I ask at which share of Au replaced by Cu the volume per atom of Au5Sn (R32) reaches 17.71 Å³, within 0.20 Å³, and answer this with PET-OMAD-S calculations in UPET 0.3.1. The settings available to me were 0, 60, 80 and 100 %, and I have no results in between.

My first run, at 80 %, gives 13.96 Å³. Since the result is too low and one run does not indicate the direction, I add a run at 0 %, which gives 17.80 Å³. This matches the target of 17.71 Å³ within the tolerance, so I stopped the search after two runs.